The runs below seek the pressure at which Pr2CuO4 (I4/mmm) has a volume per atom of 12.60 Å³, within 0.04 Å³. All of them were carried out with PBE in VASP. Calculations in this data set can be run only at 0, 2.5, 5, 7.5 and 10 GPa, and no intermediate settings are available.

The first run, at 0 GPa, gives 13.42 Å³. The value so far was too high, and since pressure lowers the volume per atom, the search moved to 5 GPa, which gave 12.98 Å³. Drawing a straight line through the two most recent results puts the target at about 9.3 GPa. The closest setting that can be used is 10 GPa, which gives 12.60 Å³. That result lies close enough to the target of 12.60 Å³, and no further runs were needed.

For reference, the following table gives each of these runs in the sequence in which they were performed.

| pressure (GPa) | volume per atom (Å³) |
|---|---|
| 0 | 13.42 |
| 5 | 12.98 |
| 10 | 12.60 |